Maximum zone-centre phonon frequency without LO shift screening of crystals that contain indium

The task is to find which of 8 crystals that contain indium has a maximum zone-centre phonon frequency without LO shift of 238 cm⁻¹, within 10 cm⁻¹. We calculate the maximum zone-centre phonon frequency without LO shift one candidate at a time with PET-OMAD-S in UPET.

Below, the table shows the mean atomic mass already available for all candidates.

```
candidate    structure  mean atomic mass (u)
HfInAg2        Heusler                127.26
MgInAg2        Heusler                 88.72
Zr4AlInN2        P-6m2                 66.84
Al5InAs3N3        P3m1                 43.04
In3AsPN           P3m1                 77.39
Al4InSb5           R3m                 83.15
Al2In3Sb3P2       Imm2                 82.57
AlGa2In3P6        C222                 58.06
```

Among crystals that contain indium, those with a higher mean atomic mass mostly have a lower maximum zone-centre phonon frequency without LO shift, according to earlier results. We use this to choose the next candidate.

1. Starting with Al2In3Sb3P2, we obtain 362 cm⁻¹.
2. Too high. The next choice is MgInAg2, with a higher mean atomic mass of 88.72 u, and it returns 203 cm⁻¹.
3. A linear estimate places the target at about 87.37 u in mean atomic mass, so we run Al4InSb5, whose mean atomic mass of 83.15 u is nearest. The result is 325 cm⁻¹.

The search ends without a match. The results so far and the search rule put the wanted crystal at a mean atomic mass between 83.15 u and 88.72 u, but no untried candidate falls in that range. The closest result belongs to MgInAg2, at 203 cm⁻¹.